Task: find the strain along [0001] under uniaxial stress at which the volume per atom of Cu6Hg3As4S12 (R3) reached 19.760 Å³, within 0.010 Å³. Calculations were run with PBEsol in the unnamed plane-wave code. Settings available for the runs: -3, -2, -1 and 0 %. Nothing in between could be run.

A first calculation at 0 % gave 19.845 Å³. Since the value was too high and stretching a crystal usually gives it more volume, the setting was moved to -2 %. That run gave 19.670 Å³. Fitting a straight line to the last two runs gave about -1.0 %. The closest setting on hand, -1 %, was run next and gave 19.757 Å³. This result was close enough to the target of 19.760 Å³, within the tolerance, and the search was finished.